For Mg2AsCl (P3m1), we seek the biaxial strain in the (0001) plane giving a mean nearest-neighbour distance of 2.564 Å, with a tolerance of 0.001 Å, from PBE calculations carried out in GPAW 26.7.0. Calculations are available only at -2.4, -1.2, 0, +1.2 and +2.4 %.

A first run at 0 % returns 2.550 Å.

The value so far is too low. Since stretching a crystal usually moves its atoms apart, the next run used +2.4 %, which gave 2.564 Å. The target of 2.564 Å is thus met within the tolerance, and the search stops here.